The question is at which biaxial strain in the (0001) plane the maximum zone-centre phonon frequency without LO shift of Al2AsP (P3m1) reaches 459.26 cm⁻¹, within 1.00 cm⁻¹. Calculations with LDA in the unnamed code answer it. Only the settings -2, -1, 0, +1 and +2 % are available for runs.

A first calculation at -2 % yields 475.00 cm⁻¹. The first setting tried was the outermost one available. The value it produced was too high. Only one direction is left open. The next run uses 0 % and returns 463.90 cm⁻¹. The last two runs define a straight line. It meets the target at about +0.8 %. At +1 %, the nearest setting, the value is 459.30 cm⁻¹. The result matches the target of 459.26 cm⁻¹ within the tolerance. The search stops after three runs.